This entry seeks, among 15 films with (100) faces, one with a net spin moment per atom of 1.913 μB, within 0.070 μB. The net spin moment per atom is calculated for one candidate at a time with LDA in SIESTA 5.4.2. All structures were first relaxed with PBE.

Below, the density of states near the Fermi level of each candidate is given as found in earlier calculations.

\begin{tabular}{lrrr}
\hline
candidate & crystal structure & film & DOS within 0.2 eV of the Fermi level (states/eV per atom) \\
\hline
VWMoSi2Ge(100) & – & 8 Å, V at the surface & 0.8 \\
CoRuSi2(100) & P2\_1 & 13.8 Å & 0.6 \\
Fe2CoNi(100) & Imm2 & 7.4 Å & 1.0 \\
MoO2(100) & P4\_2/mnm & 9.3 Å & 0.7 \\
Mn3BP2(100) & – & 8 Å, B at the surface & 0.8 \\
FeCoNi(100) & I4mm & 3.7 Å & 1.4 \\
Ni3Pt(100) & C2/m & 8.5 Å & 1.8 \\
Fe2Co5(100) & C2/m & 11.8 Å & 1.2 \\
Mn2GaSi(100) & Pmn2\_1 & 3.8 Å & 0.9 \\
MnCoSi(100) & Pnma & 5.7 Å & 0.7 \\
VO2(100) & P4\_2/mnm & 9.2 Å & 0.5 \\
TiVO4(100) & I-4m2 & 3.8 Å & 0.6 \\
Mn2AlAs(100) & P2\_1 & 14.1 Å & 0.8 \\
Fe3Ni2Pt(100) & Cmmm & 5.5 Å & 1.1 \\
Ru3W3Se2O10(100) & – & 10 Å, Se at the surface & 0.6 \\
\hline
\end{tabular}

The choice is guided by earlier results for films with (100) faces: those with a higher density of states near the Fermi level mostly have a larger net spin moment per atom.

1. The search opens with VO2(100), whose net spin moment per atom comes out as 0.332 μB.
2. Since the result falls short of the target, Fe2Co5(100) follows, its density of states near the Fermi level being higher at 1.2 states/eV per atom. The result is 1.937 μB.

Here the crystal that was looked for is found, and no further candidates are needed.